Screening crystals of space group Im-3m that contain silver for a target bulk modulus

To find a bulk modulus of 59.19 GPa within 2.00 GPa among 11 crystals of space group Im-3m that contain silver, candidates are calculated one at a time with PET-OMAD-S in UPET. The table lists the formation energy of each candidate from previous calculations.

```
candidate  formation energy (eV/atom)
Mg3CdAg4                      -0.2061
Mg4TlAg3                      -0.1683
AgSe3                         -0.0069
Mg4AgAu3                      -0.5112
Sc4AgRh3                      -0.7984
Li3LaAg4                      -0.0237
AgTe3                         -0.0225
LiLa3Ag4                      -0.2430
Mg4Ag3Au                      -0.3351
Sc4CuAg3                      -0.2742
Sc4Ag3Rh                      -0.4455
```

Since earlier results for crystals of space group Im-3m that contain silver show that a higher formation energy mostly goes with a lower bulk modulus, the choice follows this trend. The first candidate, Sc4Ag3Rh, gives 99.23 GPa. This is too high, so a crystal with a higher formation energy follows: Li3LaAg4 (-0.0237 eV/atom), which gives 37.59 GPa. The straight line through the last two results reaches the target near a formation energy of -0.1715 eV/atom. The nearest candidate left is Mg4TlAg3 (-0.1683 eV/atom), with 58.98 GPa. This is the crystal sought, and the search ends.